This memo reports a search for the pressure at which WSiO5 (I4mm) has a density of 4.706 g/cm³, to within 0.009 g/cm³. All runs use PBE in the unnamed plane-wave code. Runs are available only at 0, 1.5, 3 and 6 GPa.

At 0 GPa, the starting point, the result is 4.611 g/cm³. The value so far is too low. Since pressure raises the density, the next run moves to 3 GPa, which gives 4.701 g/cm³. The result meets the target (4.706 g/cm³) within tolerance. Search complete.